### Cs2PtC2 (P-3m1): the share of Cs replaced by K at which a target mean nearest-neighbour distance is reached

The question is at which share of Cs replaced by K the mean nearest-neighbour distance of Cs2PtC2 (P-3m1) reaches 2.17 Å, within 0.01 Å. It is answered by PBE calculations in the unnamed plane-wave code. The runs are restricted to 0, 25, 50, 75 and 100 %.

The first run is made at 100 %, and 2.13 Å is obtained. Too low a value was returned by the first run, made at an extreme setting. This left settings on a single side, of which 50 % was taken next. It gave 2.20 Å.

A straight line through the last two runs reaches the target at about 71 %. The nearest available setting, 75 %, gives 2.17 Å. With this, the target of 2.17 Å is met within the tolerance, and the search is ended.